At which pressure does the lattice parameter a of Ca (fcc) reach 5.03 Å, give or take 0.02 Å? Calculations with LDA in CP2K 2026.2 can answer that. Runs are possible at 0, 1.5, 3 and 6 GPa, and at no other settings.

To begin with, a run at 0 GPa gives 5.43 Å.
With the current value too high, we can use a simple physical fact. Pressure usually shortens the lattice parameters. Following this, the search moves to 3 GPa and obtains 5.20 Å.
The linear estimate from the last two runs is about 5.2 GPa. The nearest setting to that is 6 GPa, and the run there gives 5.03 Å.
That is close enough, and the search ends.